Tuning the mean nearest-neighbour distance of AlGaCo2 (P4/mmm) through the thickness of a film with (110) faces

The mean nearest-neighbour distance of AlGaCo2 (P4/mmm) should come to 2.452 Å, within 0.001 Å. I searched for the thickness of a film with (110) faces that does this, using SevenNet-l3i5 in SevenNet 0.13.0. The calculations can only be done at 4.1, 6.1, 8.1 and 10.1 Å, so those are the values to pick from.

The starting point was 4.1 Å, which gave 2.442 Å. Since the first setting sits at the edge of the range and fell short, only one direction is open. I ran 6.1 Å next. The result is 2.444 Å. The last step moved toward the target without reaching it. A run further along, at 10.1 Å, gave 2.452 Å. This lies within the tolerance of the target. The search took three runs.